We want the strain along [001] under uniaxial stress at which Hf2GeN4 (I-42d) has a uniaxial stress of −6.5 GPa, within 0.6 GPa. To find it, runs are made with r2SCAN+D3(BJ)-ATM+SOC in the unnamed code. Runs are possible at -2.4, -1.2, +1.2 and +2.4 % and at no other settings.

A first calculation at −1.2 % yields −3.2 GPa. The current value is too high. It is known that more stretching needs more tensile stress, so the appropriate next step is −2.4 %, for which the value is −6.7 GPa. This is within the tolerance of the target, and the search is complete. To reach −6.5 GPa exactly, interpolation between the runs suggests a setting of about −2.33 %.